### Selecting, from films with (010) faces, a crystal of given ionisation energy

The question considered here is which of 16 films with (010) faces reaches an ionisation energy of 6.33 eV to within 0.10 eV. Calculations in GPAW with PBE address it, candidate by candidate.

The band gap of each candidate is known from earlier calculations and is listed in the following table.

| candidate | crystal structure | film | band gap (eV) |
|---|---|---|---|
| Cs3ClO(010) | Pnma | 6.7 Å | 0.92 |
| TiO2(010) | Pbca | 13.9 Å | 2.28 |
| AlGa3Bi2As2(010) | Cm | 8.6 Å | 0.76 |
| InCuSeS(010) | Cc | 8.1 Å | 0.65 |
| Si2SeC2O7(010) | – | 8 Å, Se at the surface | 2.32 |
| Zn2Hg3Te4Se(010) | Cm | 6.7 Å | 1.04 |
| Cs3RbNa2Au6Se6(010) | – | 11 Å, Na at the surface | 1.43 |
| GeO2(010) | Pbcn | 8.1 Å | 1.28 |
| Li4SiGeS6(010) | Cm | 5.9 Å | 2.40 |
| AlGa5As6(010) | Cm | 6.1 Å | 0.38 |
| SiGe(010) | Amm2 | 9.9 Å, H-capped | 1.01 |
| BaS2(010) | C2/c | 4.8 Å | 1.87 |
| GaInS3(010) | Cm | 7.7 Å | 1.92 |
| BaCl2(010) | Pnma | 4.7 Å | 5.73 |
| SiO2(010) | Pna2_1 | 10.7 Å | 3.72 |
| Ge4SnTe4S(010) | Cm | 8.4 Å | 0.81 |

In selecting candidates, use is made of the observation, based on earlier results for films with (010) faces, that a larger band gap is mostly associated with a higher ionisation energy.

The first candidate is AlGa3Bi2As2(010), with an ionisation energy of 4.56 eV. The result is below the target, which points to a crystal with a larger band gap. For TiO2(010), with a band gap of 2.28 eV, the value obtained is 7.75 eV. The straight line defined by the last two results reaches the target at a band gap of approximately 1.60 eV. The next calculation is therefore made for Cs3RbNa2Au6Se6(010), whose band gap of 1.43 eV is closest, and gives 4.26 eV. A straight line through the last two results places the target at a band gap of about 1.93 eV. Of the remaining candidates, GaInS3(010) comes nearest, with 1.92 eV, and it gives 6.33 eV. As this value is within the tolerance of the target, the search is concluded, and this crystal is the one sought.